Which pressure gives RuGeSe4 (Cmmm) a lattice parameter b of 8.1866 Å, allowing 0.0060 Å? The answer comes from calculations with PBE, run in VASP. Runs can only be done at 0, 0.5, 1 and 2 GPa. Nothing in between is available.

The first run, at 0.5 GPa, gives 8.2718 Å.

So far the result is too high. It is known that pressure usually shortens the lattice parameters. This points to 2 GPa as the next setting, and it gives 8.1826 Å.

The target of 8.1866 Å is met within the tolerance, and the search finishes after two runs.